For KBr (rock salt), the question is which biaxial strain in the (111) plane yields a volume per atom of 37.0 Å³ within 0.1 Å³. Calculations with PBE, carried out in Quantum ESPRESSO, provide the answer. Calculations are available only at the following settings: -2.4, -1.6, -0.8 and 0 %.

The search opens with a run at 0 %, which gives 37.3 Å³.
The current value is too high, and the physics offers a clear guide here: stretching a crystal usually gives it more volume. Following this, the search turns to -1.6 %, where the value is 36.7 Å³.
A straight line through the last two runs reaches the target at about -0.80 %. The nearest available setting is -0.8 %, which gives 37.0 Å³.
That result is close enough to the target, so no further runs are needed. In total the search took three runs.